At what biaxial strain in the (0001) plane does ScIn3O6 (R3) have a mean nearest-neighbour distance of 2.15 Å, to within 0.01 Å? I find out with calculations in SIESTA 5.4.2, using WC. The available settings are limited to -1.5, 0, +1.5 and +3 %. No other settings can be run.

A first calculation at 0 % yields 2.11 Å. So far the result is too low. It is known that stretching a crystal usually moves its atoms apart. This points me to +1.5 %, and that run gives 2.13 Å. On a straight line through the last two runs the target lies at about +3.0 %, so I go to +3 %, the nearest setting on offer. It gives 2.15 Å. This is within the tolerance, so I stop here.

The table below gathers every run from this entry, in the order I carried them out.

| strain (%) | mean nearest-neighbour distance (Å) |
|---|---|
| 0 | 2.11 |
| 1.5 | 2.13 |
| 3 | 2.15 |